At which pressure does Y3Ni13B2 (P6/mmm) reach a mean nearest-neighbour distance of 2.3064 Å, within 0.0009 Å? We answer this with PET-OMat-S calculations in UPET. Runs can only be done at 0, 1.5, 3 and 4.5 GPa.

We start at 0 GPa and obtain 2.3243 Å.

It is known that pressure usually brings the atoms closer together. As the current value is too high, the search moves to 3 GPa and obtains 2.3119 Å.

A straight line through the last two runs reaches the target at about 4.3 GPa. The nearest available setting is 4.5 GPa, which gives 2.3061 Å.

The target of 2.3064 Å is thus met within the tolerance after three runs.